For MgZnO2 (Cm), the question is which biaxial strain in the (001) plane gives a volume per atom of 12.401 Å³, to within 0.020 Å³. It is answered with PET-OMat-S calculations in UPET 0.3.1. The available settings are limited to -1.6, -0.8, 0, +0.8 and +1.6 %.

The first run, at -0.8 %, gives 12.210 Å³.

+0.8 % is chosen next because the value is too low and stretching a crystal usually gives it more volume. It gives 12.413 Å³.

That meets the target of 12.401 Å³ within the tolerance, and the search stops after two runs.